Among 9 crystals of four elements, one with an effective hole mass of 1.264 mₑ is sought. The tolerance is 0.040 mₑ. Candidates are calculated one after the other with r2SCAN in the unnamed code.

Earlier calculations supply the minimum direct gap. The table gives it for every candidate.

| candidate | minimum direct gap (eV) |
|---|---|
| Zn2AlAuTe4 (I-42m) | 1.239 |
| SrCdSn2P4 (I-4) | 0.634 |
| Ga2CuPS2 (I-4m2) | 0.779 |
| ScAl2BiO6 (R32) | 2.995 |
| AlInBAs3 (Cm) | 0.810 |
| CuSeCN (P6_3mc) | 2.165 |
| Li2NbSbO6 (R-3) | 3.922 |
| Ti2AlPt2P (R3m) | 0.880 |
| Zn2SiGeAs4 (I-4) | 1.084 |

Among crystals of four elements, a larger minimum direct gap mostly goes with a larger effective hole mass. Earlier results show this. The choice of candidate follows from it.

The opening candidate is Zn2AlAuTe4, with a result of 0.250 mₑ. The value falls short. A larger minimum direct gap should help. ScAl2BiO6 has 2.995 eV and gives 1.268 mₑ. The match is found. The search ends here, after two runs.